The task is to find the share of F replaced by O at which K2PtF6 (P-3m1) has a maximum gap near the Fermi level of 2.71 eV, to within 0.07 eV. The calculations use rVV10 in VASP. The structures used here had already been relaxed with another method, PBEsol. Only 0, 5.56, 8.33 and 16.67 % can be chosen as settings for a run.

We begin with 16.67 %, which gives 1.25 eV. With the first run at one end of the range giving too low a value, the search can only continue toward the other end. The next step is 5.56 %, which yields 1.37 eV.

We moved in the right direction, just not far enough. The next run, at 0 %, gives 2.67 eV. Since this lies within the tolerance, we stop here.

Here are the runs from this section once more, in the order in which they were done.

| share replaced (%) | max. gap near the Fermi level (eV) |
|---|---|
| 16.67 | 1.25 |
| 5.56 | 1.37 |
| 0 | 2.67 |